Screening of crystals that contain zirconium for density

Which of 13 crystals that contain zirconium has a density of 8.857 g/cm³, within 0.200 g/cm³? The density is calculated for one candidate at a time with LDA in VASP.

The candidates, with their known mean atomic mass:

\begin{tabular}{lr}
\hline
candidate & mean atomic mass (u) \\
\hline
ZrHfPb2 (Pmma) & 171.0 \\
BaSrZrPbO6 (Pmmm) & 61.9 \\
ZrSi5C6 (P3m1) & 25.3 \\
ZrTiTa2Si2 (Amm2) & 92.9 \\
Zr3TiO8 (I-42m) & 37.5 \\
Zr3MoN2 (Imm2) & 66.3 \\
ZrPt2Si3 (Pmc2\_1) & 94.3 \\
ZrTaNbN3 (Imm2) & 67.9 \\
ZrHf2NbO8 (Pmm2) & 55.8 \\
ZrTi2Pb3O9 (P4mm) & 63.5 \\
ZrNi2Sb (P6\_3/mmc) & 82.6 \\
ZrGe2SnO6 (R3m) & 45.1 \\
ZrSnO3 (cubic perovskite) & 51.6 \\
\hline
\end{tabular}

Earlier results for crystals that contain zirconium show that those with a higher mean atomic mass mostly have a higher density, which guides the choice of candidates.

1. The first calculation, of Zr3TiO8, yields 5.835 g/cm³.
2. Too low, so the search turns to a higher mean atomic mass, choosing ZrTiTa2Si2 (92.9 u), which gives 9.514 g/cm³.
3. The last two results, joined by a straight line, point to a mean atomic mass near 83.0 u. Among those left, ZrNi2Sb at 82.6 u is closest, and it gives 9.043 g/cm³.

It is thus the crystal sought, found after three runs.